The task is to identify, among 12 crystals of space group C2/m that contain germanium, one with a volume per atom of 21.10 Å³ within 0.60 Å³. Calculations with MACE-MPA-0 in MACE 0.3.16 are carried out for one candidate at a time.

For all candidates the mean atomic mass is available in advance. The values are as follows.

| candidate | mean atomic mass (u) |
|---|---|
| Li4ZnGeO4 | 23 |
| WSiGe | 95 |
| Ga4GeO8 | 37 |
| Zn6GeO7 | 41 |
| Si2Ge | 43 |
| Mg4SiGeO8 | 23 |
| HfSiGe2O8 | 40 |
| Ge3SnO8 | 39 |
| SiGe3 | 61 |
| Ge2SnSe3 | 83 |
| Ge2Sn | 88 |
| SiGe2Sn | 73 |

Among crystals of space group C2/m that contain germanium, earlier results indicate that a higher mean atomic mass mostly goes with a larger volume per atom. The selection of candidates is guided accordingly. The first candidate is SiGe2Sn, whose volume per atom comes out as 24.91 Å³. Because the result is too high, a candidate with a lower mean atomic mass followed, namely SiGe3 with 61 u. The calculated value is 22.47 Å³. The result lies above the target. Accordingly, Si2Ge was selected, whose mean atomic mass of 43 u is lower. Its calculation yielded 21.29 Å³. This crystal is therefore the one sought, and the search is concluded after three runs.